The aim of this search is to identify, among 14 crystals of space group P4/mmm that contain tin, one whose elastic constant C12 equals 32.6 GPa to within 2.0 GPa. Each candidate was calculated individually with UPET 0.3.1 at the PET-OMAD-S level. The following table lists, for each candidate, the formation energy established in earlier calculations.

| candidate | formation energy (eV/atom) |
|---|---|
| CaHfCd2Sn4 | −0.30 |
| CdSnTeSe | −0.33 |
| CaLi2HfSn4 | −0.46 |
| CsSnI2Br | −1.16 |
| KLaSn2Te6 | −0.49 |
| Cs2CdSnCl6 | −1.50 |
| CaIn2Sn | −0.42 |
| CaTl2Sn | −0.34 |
| CsSnBrCl2 | −1.43 |
| Cs2SnPbCl6 | −1.51 |
| Cs2GeSnCl6 | −1.43 |
| CaGe2Sn | −0.32 |
| Sn2Pb2TeSe3 | −0.41 |
| Cd2Sn2TeSe3 | −0.39 |

Earlier results for crystals of space group P4/mmm that contain tin show that those with a higher formation energy mostly have a higher elastic constant C12, and this trend was used to guide the choice of candidates. Starting with Cs2GeSnCl6, the calculated elastic constant C12 is 9.6 GPa. Since the result is too low, a candidate with a higher formation energy was selected, namely CaLi2HfSn4 (−0.46 eV/atom), which gives 32.5 GPa. The search thus ends with this crystal, whose value agrees with the target of 32.6 GPa within the tolerance.